Tuning the lattice parameter c of Mg2TiSiO6 (R3) through the pressure

The task was to set the pressure so that Mg2TiSiO6 (R3) had a lattice parameter c of 13.923 Å, within 0.010 Å. Calculations with rigid-ion Morse in LAMMPS 22 Jul 2025 answered it. The available settings were 0, 3, 6 and 9 GPa. No others could be used.

We started at 3 GPa. The result was 13.827 Å. Pressure usually shortens the lattice parameters. The value so far was too low, so this fixed the side to search. We ran 0 GPa and obtained 13.925 Å. The target was 13.923 Å, and this result fell within the tolerance. The search ended.